The task: find the pressure at which TaWSe2S2 (P3m1) has a lattice parameter a of 3.2168 Å, within 0.0030 Å. We use LDA in GPAW 26.7.0 for each run. Only a fixed set of settings can be run: 0, 2, 4 and 6 GPa.

First run: at 2 GPa, we get 3.2368 Å.
The last value was too high. Since pressure usually shortens the lattice parameters, the right move is toward 4 GPa. The result there is 3.2188 Å.
This is close enough to the target of 3.2168 Å, and we stop after two runs.